Sought is a crystal among 13 crystals that contain tantalum whose mean nearest-neighbour distance is 2.70 Å (within 0.03 Å). Candidates are calculated one after the other with r2SCAN+rVV10, using VASP 6.6.1.

The mean atomic mass is already known for each candidate and is listed below.

```
candidate	mean atomic mass (u)
Ta2W3CN4 (P3m1)	98.1
K2TaNbO6 (C2)	44.8
TaRu3 (Cu3Au type)	121.0
TaWSe2S2 (P-6m2)	97.8
TaAl (CsCl type)	104.0
Ta2VC3 (P-6)	74.8
TaSe2 (P6_3/mmc)	113.0
TaMo2Te4Se2 (P3m1)	115.7
Ta2VP3 (P-6)	84.3
TaPb2BiO6 (Pmm2)	90.0
TaWS4 (Cm)	82.2
TaW3 (P2/m)	183.1
TaAgO3 (R-3c)	67.4
```

Earlier results for crystals that contain tantalum show that those with a higher mean atomic mass mostly have a larger mean nearest-neighbour distance. This was used to guide the choice of candidates.

1. First, K2TaNbO6 is tried, giving 2.10 Å.
2. The value lies below the target, and a candidate with a higher mean atomic mass is taken: TaSe2 (113.0 u), which gives 2.60 Å.
3. Fitting a straight line to the last two results gives a mean atomic mass of about 126.6 u. So TaRu3 is next, at 121.0 u. Its result is 2.74 Å.
4. With the result above the target, TaMo2Te4Se2 is calculated next, as its mean atomic mass of 115.7 u is lower. This yields 2.68 Å.

The target of 2.70 Å is met within the tolerance, so this crystal is the one that was looked for.